We look for the biaxial strain in the (001) plane at which the mean nearest-neighbour distance of ZrTiSn2S8 (C2/m) reaches 2.4694 Å, within 0.0010 Å, using PET-OMAD-S in UPET 0.3.1. Runs can only be done at -3.6, -2.4, -1.2 and 0 %.

At 0 %, the first result is 2.4835 Å. So far the result is too high. Given that stretching a crystal usually moves its atoms apart, -2.4 % is the natural next step, and it gives 2.4700 Å. This lies within the tolerance of the target, so the search ends after two runs.